Ta2O5 (Pmmn): biaxial strain in the (001) plane required for a target density

The biaxial strain in the (001) plane is sought at which Ta2O5 (Pmmn) has a density of 7.563 g/cm³, within 0.008 g/cm³, using calculations with PBE in Quantum ESPRESSO. No settings other than -1.5, -1, -0.5 and 0 % were accessible to the calculations.

Starting at 0 %, the result is 7.412 g/cm³. The result is too low, and because stretching a crystal usually lowers its density, the search moves to -0.5 %, where the value is 7.465 g/cm³. By a linear estimate from the last two runs, the target lies at about -1.42 %. The nearest setting, -1.5 %, yields 7.562 g/cm³. This falls within the tolerance, which concludes the search.